**Locating, among crystals of space group R-3m that contain tellurium, a crystal of given mean nearest-neighbour distance**

Among 14 crystals of space group R-3m that contain tellurium, I looked for one with a mean nearest-neighbour distance of 3.00 Å within 0.02 Å, calculating the mean nearest-neighbour distance with r2SCAN in VASP for one candidate at a time. The mean atomic mass of each candidate is already known and is listed in the table below.

```
candidate    mean atomic mass (u)
Sc2GeTe2Se2                    82
LaTlTe2                       150
AgSbTe2                       121
TiSn3Te8                      119
Sc2AsTe                        73
Pb5Te2Se3                     153
Sn4TeS3                        87
NaYbTe2                       113
CdPbTe2                       144
Sn2TeS                         99
ZnPbTe2                       132
NaSbTe2                       100
MgTe2                          93
ScAuTe2                       124
```

Among crystals of space group R-3m that contain tellurium, a higher mean atomic mass has in earlier calculations mostly gone together with a larger mean nearest-neighbour distance, and I relied on this to choose the next candidate. The search opened with MgTe2, which yielded 2.84 Å. Since the result is below the target, the next candidate was NaYbTe2, with a higher mean atomic mass of 113 u. This gave 3.09 Å. A straight line through the last two results puts the target at a mean atomic mass of about 106 u. Of the remaining candidates, NaSbTe2 comes closest, at 100 u, and it gave 3.13 Å. For NaSbTe2 the value moved away from the target rather than toward it. The mean atomic mass therefore does not account for everything, but I kept using it as a guide. Since the result is above the target, the next candidate was Sn2TeS, with a lower mean atomic mass of 99 u. This gave 2.99 Å. With this result inside the tolerance, I identified this crystal as the one sought.